Which of the crystals of space group I-42m reaches a target minimum direct gap

We search among 11 crystals of space group I-42m for one with a minimum direct gap of 0.727 eV within 0.100 eV, computing one candidate at a time with PBE0 in VASP.

The table below lists the volume per atom of each candidate from earlier calculations.

| candidate | volume per atom (Å³) |
|---|---|
| Mg2GaAuS4 | 21.9 |
| Ga4GeSb2Se | 26.4 |
| LiAlCd2Te4 | 32.6 |
| AlCd2AgTe4 | 33.0 |
| Al4GeSb2Se | 26.5 |
| Mg2GaAgS4 | 22.1 |
| KMg2GaS4 | 23.4 |
| Mg2InCuS4 | 22.1 |
| Cu2HgGeTe4 | 28.7 |
| In4GeSb2Se | 32.2 |
| AlCd2CuTe4 | 31.3 |

Among crystals of space group I-42m, a larger volume per atom has mostly gone together with a smaller minimum direct gap in earlier results, and the search makes use of this.

1. The search opens with Ga4GeSb2Se. Its minimum direct gap is 1.200 eV.
2. Too high. Next comes Al4GeSb2Se, with a larger volume per atom of 26.5 Å³. We obtain 1.969 eV.
3. Against the rule of thumb, Al4GeSb2Se takes us further from the target, so the volume per atom alone does not decide. The search goes on. Since the result is too high, we go to a larger volume per atom: In4GeSb2Se, at 32.2 Å³, gives 0.760 eV.

This crystal matches the target of 0.727 eV, and the search stops after three runs.